A target Fermi velocity among crystals of three elements

This search asks which of 11 crystals of three elements reaches a Fermi velocity of 10.36 ×10⁵ m/s, within 0.30 ×10⁵ m/s. We use WC in ABINIT and calculate one candidate at a time. The structures themselves come from an earlier relaxation with PBEsol, not from the method used for the properties. For each candidate we already know the mean atomic mass, as the following table shows.

| candidate | structure | mean atomic mass (u) |
|---|---|---|
| NbAlCo2 | P4/mmm | 59.4 |
| TiAl2Rh | P-6m2 | 51.2 |
| V2CO | R-3m | 32.5 |
| LiIn2Pt | Heusler | 107.9 |
| HfCrC2 | P4/mmm | 63.6 |
| TaAlCo2 | P4/mmm | 81.4 |
| TiAl2Cu | P-6m2 | 41.3 |
| HfNbC2 | P4/mmm | 73.9 |
| LiGa2Pt | Heusler | 85.4 |
| TiAl2Ag | P-6m2 | 52.4 |
| LiCd2Pt | Heusler | 106.7 |

Among crystals of three elements, earlier results show that the Fermi velocity is mostly higher when the mean atomic mass is higher. This guided which candidate we tried.

1. The calculation for TiAl2Rh, the first candidate, gives 3.35 ×10⁵ m/s.
2. That is too low. The next candidate should have a higher mean atomic mass, so we choose LiCd2Pt, with 106.7 u, and obtain 10.55 ×10⁵ m/s.

With this result the crystal meets the requirement, and the search stops.